Here we search for the share of N replaced by P that brings the lattice parameter c of GaN (wurtzite) to 5.5968 Å, to within 0.0600 Å. Each trial is a calculation with PET-OMAD-S in UPET. Only 0, 25, 50, 75 and 100 % are available as settings for the runs, and any answer must be chosen from among them.

Our first calculation, at 50 %, yields 5.8509 Å. That lies above the target, and one run alone cannot tell us the direction. A second run at 75 % gives 6.0803 Å. The last two runs define a straight line that crosses the target at around 22 %. At 25 %, the closest setting to that, the result is 5.5733 Å. This is close enough to 5.5968 Å to count as a match, so no further runs are needed. In total we made three runs.